We search for the strain along [001] under uniaxial stress that brings the volume per atom of Al4Co2CuPt (P1) to 12.84 Å³, within 0.01 Å³, using r2SCAN calculations in VASP 6.6.1. Runs can be made at -0.8, 0, +0.8 and +1.6 % and at no other settings.

We start at 0 % and obtain 12.81 Å³.

The current value is too low, and stretching a crystal usually gives it more volume. The search therefore moves to +1.6 %, which yields 12.89 Å³.

A linear estimate from the last two runs gives about +0.60 %. The closest setting available is +0.8 %, which yields 12.85 Å³.

The result is within tolerance, which ends the search after three runs.